The question is which pressure brings the mean nearest-neighbour distance of AlCuPt (Imma) to 2.4824 Å, within 0.0020 Å. Calculations with r2SCAN in VASP 6.6.1 answer it. The available settings are 0, 2.5, 5 and 10 GPa. No others can be run.

Run one is at 0 GPa. It gives 2.4909 Å. So far the result is too high. Since pressure usually brings the atoms closer together, the next setting is 2.5 GPa. It gave 2.4817 Å. This matches the target within the tolerance. The search ends here. Exactly 2.4824 Å corresponds to about 2.31 GPa, by interpolation between runs.